Which of 13 crystals that contain tin has a mean nearest-neighbour distance of 3.340 Å, within 0.040 Å? The mean nearest-neighbour distance is calculated with revTPSS in VASP 6.6.1, one candidate at a time. Each candidate's mean atomic mass is known beforehand and given below.

```
candidate,structure,mean atomic mass (u)
Ge3SnO8,C222,39
HfSnO4,I4_1/amd,60
Si3Ge4Sn3,R3m,73
SnPb4S5,I4/mmm,111
Ge4Sn3C,R3m,82
Sn2SeS,P4/mmm,87
CaSnO3,cubic perovskite,41
SnSiO4,Pmmm,35
Ge5Sn3,P-43m,90
CaSn3,Cu3Au type,99
MgSnSe2,P4/mmm,75
La2Sn2O7,Fd-3m,57
BaAl2SnO6,I-42m,41
```

Earlier results for crystals that contain tin show that those with a higher mean atomic mass mostly have a larger mean nearest-neighbour distance. This guides the choice.

The first run, for CaSnO3, gives 2.196 Å.

Too low. Next is CaSn3, whose mean atomic mass is higher (99 u). Result: 3.316 Å.

So this crystal is the one sought.